The task was to find the strain along [1-100] under uniaxial stress that brought the volume per atom of FeCo9 (P-6m2) to 11.017 Å³, within 0.010 Å³. Each run was a PBE calculation done in VASP. We could only run calculations at 0, +1.5, +3 and +4.5 %, so we limited the search to these settings.

We began with a run at 0 %, which gave 10.891 Å³. We were too low at this stage. Since stretching a crystal usually gives it more volume, we moved to +3 %, on the side that should correct this. That run gave 11.020 Å³. The value lay within the tolerance, and the search was complete after two runs.